**CaClF (P4/nmm) and pressure: a step-by-step search for a wanted density**

Our question is at what pressure the density of CaClF (P4/nmm) reaches 3.25 g/cm³, allowing a tolerance of 0.02 g/cm³. To answer it, we run calculations with PBEsol in VASP. Only 0, 2.5, 5 and 10 GPa are available as settings for the runs, and any answer must be chosen from among them.

The first run is made at 0 GPa and gives a value of 3.13 g/cm³. Because the current value is too low, we need to push it the other way. Here a basic physical fact helps: pressure raises the density. Following it, we choose 2.5 GPa and obtain 3.26 g/cm³. That result is close enough to the target, 3.25 g/cm³, and the search ends after two runs.